The task is to find the biaxial strain in the (110) plane that brings the strain normal to the plane of LaMg (CsCl type) to 0.280 %, within 0.050 %. Each run is a PBEsol calculation in CP2K. Runs are available only at -1, -0.5, +0.5 and +1 %.

We begin at +0.5 %. The result is −0.262 %.

So far the value is too low. We know that a crystal that is stretched in a plane usually gets thinner across it. The search therefore moves to −0.5 %. The result is 0.265 %. The target was 0.280 %. This result lies within the tolerance, so we stop after two runs.